Problem: which of 13 crystals that contain aluminium has a Debye temperature of 444.9 K, within 10.0 K? I calculate the Debye temperature with r2SCAN+rVV10 in VASP 6.6.1, one candidate at a time. Below is the mean atomic mass of every candidate, known before the search.

| candidate | structure | mean atomic mass (u) |
|---|---|---|
| Al3Ir | Cu3Au type | 68.29 |
| YSc2AlN4 | P2/m | 32.73 |
| Y6AlGaC2 | Fm-3m | 65.42 |
| AlRh | CsCl type | 64.95 |
| Al3P2N | P3m1 | 26.15 |
| YAlGa2N4 | P2/m | 38.92 |
| Lu2MgAl | Heusler | 100.31 |
| Al2Ru | antifluorite | 51.68 |
| Al2Cu | antifluorite | 39.17 |
| YAlIn2N4 | P2/m | 50.19 |
| AlTlSe2 | I4/mcm | 97.33 |
| AlRu | CsCl type | 64.03 |
| AlRu2Mo | Heusler | 81.27 |

Earlier results for crystals that contain aluminium show that those with a higher mean atomic mass mostly have a lower Debye temperature. I use this to choose the next candidate. The first candidate is Al3P2N. Its Debye temperature is 598.8 K. Too high. I move to a higher mean atomic mass and choose YAlIn2N4 (50.19 u), which gives 566.9 K. To bring the value down I need a higher mean atomic mass, so I calculate Al3Ir (68.29 u) and find 424.0 K. A linear estimate from the last two results gives a mean atomic mass of about 65.64 u. The closest remaining candidate is Y6AlGaC2 (65.42 u), which yields 447.9 K. The result is within the tolerance, so this is the crystal I wanted.